The search covers 16 crystals that contain copper. The goal is a density of 6.567 g/cm³, within 0.200 g/cm³. One by one, candidates get a MACE-MPA-0 calculation in MACE 0.3.16.

We already know the mean atomic mass of all candidates. Here it is.

| candidate | mean atomic mass (u) |
|---|---|
| Cr4FeCuS8 (F-43m) | 42 |
| InCu5 (P-62m) | 72 |
| AlNi2Cu4Pt (R-3m) | 74 |
| Ti2CoCu3W2 (I4mm) | 89 |
| Cu3Te2Se (P-6m2) | 87 |
| La4AlCuO8 (C2/m) | 55 |
| Mg2Cu2SiGeO8 (Imm2) | 29 |
| GaInCu2Se4 (Ama2) | 78 |
| Ni5CuSe6 (R-3) | 69 |
| Cu3Ag3Sn2 (P4mm) | 94 |
| CuRh2Te4 (spinel) | 111 |
| AlCu4 (R-3m) | 56 |
| MnAlCdCu (P4mm) | 64 |
| In2CuSn3 (P6_3/mmc) | 108 |
| CuAgIrMo (P3m1) | 115 |
| ZnAlCuAs2 (Pmmm) | 61 |

Among crystals that contain copper, a higher mean atomic mass mostly goes with a higher density, according to earlier results. The search uses this to pick the next candidate.

For Ni5CuSe6, the first candidate, the density is 7.241 g/cm³. Too high. MnAlCdCu has a lower mean atomic mass, namely 64 u, so it comes next. It gives 7.150 g/cm³. That is too high. So the next crystal should have a lower mean atomic mass. We pick AlCu4, with 56 u. It gives 7.387 g/cm³. The result for AlCu4 moved away from the target, against the rule of thumb. So the mean atomic mass is not all that counts. The search goes on. To bring the value down, we need a lower mean atomic mass. Cr4FeCuS8 has 42 u and gives 3.975 g/cm³. Fitting a straight line to the last two results gives a mean atomic mass of about 53 u. So La4AlCuO8 is next, at 55 u. Its result is 6.625 g/cm³. That matches the target of 6.567 g/cm³. The search ends here, after five runs.